**Target volume per atom of Ru (hcp): determination of the strain along [1-100] under uniaxial stress**

Target: a volume per atom of 13.099 Å³ for Ru (hcp), within 0.010 Å³, set by strain along [1-100] under uniaxial stress. Runs use HISS in the unnamed code. The choice of setting is restricted to 0, +1.2, +2.4 and +3.6 %.

First run: 0 %, with 13.012 Å³.

With the value too low and given that stretching a crystal usually gives it more volume, the next run uses +2.4 %. It gives 13.191 Å³.

The last two runs, joined by a straight line, reach the target at about +1.2 %. The run at +1.2 %, the nearest setting, yields 13.102 Å³.

The target 13.099 Å³ is met within the tolerance, which ends the search after three runs.

The table lists every run above in the order in which it was made.

| strain (%) | volume per atom (Å³) |
|---|---|
| 0 | 13.012 |
| 2.4 | 13.191 |
| 1.2 | 13.102 |